# Finding the share of Nb replaced by Ta that gives Nb (bcc) a chosen density of states near the Fermi level

This search uses PBE in GPAW 26.7.0 to find the share of Nb replaced by Ta at which Nb (bcc) reaches a density of states near the Fermi level of 1.31 states/eV per atom within 0.01 states/eV per atom. Runs were not possible at arbitrary settings. We could use 0, 25, 50, 75 and 100 % and no others.

The first run, at 0 %, gives 1.40 states/eV per atom. With the starting setting at one extreme and its result too high, the remaining options all lay in one direction. Following that direction, 50 % was run next and gave 1.37 states/eV per atom. That was a step the right way, yet too small. The next run is further on, at 100 %, and it yields 1.31 states/eV per atom. The result at 100 %, 1.31 states/eV per atom, is within the tolerance, so we stop here.